We search 13 crystals that contain phosphorus for an elastic constant C11 of 24 GPa, within 4 GPa, calculating one candidate at a time with PBEsol in the unnamed code. Earlier calculations tell us the mean nearest-neighbour distance of all the candidates. Let us write them down.

\begin{tabular}{lr}
\hline
candidate & mean nearest-neighbour distance (Å) \\
\hline
LaNiBP (P4/nmm) & 2.219 \\
Al6As5P (P3m1) & 2.432 \\
AlGa5As2P4 (P3m1) & 2.348 \\
Ga3Sb2P (I-4m2) & 2.522 \\
AlGaAsP3 (P3m1) & 2.351 \\
Al3In2As2P3 (R3m) & 2.428 \\
K4PBr (R-3m) & 3.200 \\
Ga4SbAsP2 (I-42m) & 2.424 \\
Co2P (antifluorite) & 2.206 \\
Al5InP6 (P3m1) & 2.383 \\
Sr2Au2AsP (P-6m2) & 2.774 \\
MgSn2P2 (R-3m) & 2.675 \\
Al4GaP5 (I-4) & 2.365 \\
\hline
\end{tabular}

We lean on a trend from earlier results. In crystals that contain phosphorus, the ones with a larger mean nearest-neighbour distance mostly show a lower elastic constant C11, and that tells us where to look.

We try Ga3Sb2P first and find 114 GPa. That lands too high. We choose MgSn2P2, which has a larger mean nearest-neighbour distance of 2.675 Å, and get 108 GPa. That is too high, so we pick a crystal with a larger mean nearest-neighbour distance: Sr2Au2AsP, at 2.774 Å, which gives 161 GPa. Here Sr2Au2AsP pulls us away from the target, contrary to what mean nearest-neighbour distance suggests. So mean nearest-neighbour distance is not all that matters, and we continue. Since we're above the target, we try K4PBr, with its larger mean nearest-neighbour distance of 3.200 Å. It gives 23 GPa. So K4PBr is our answer, with 23 GPa. It takes four runs to get there.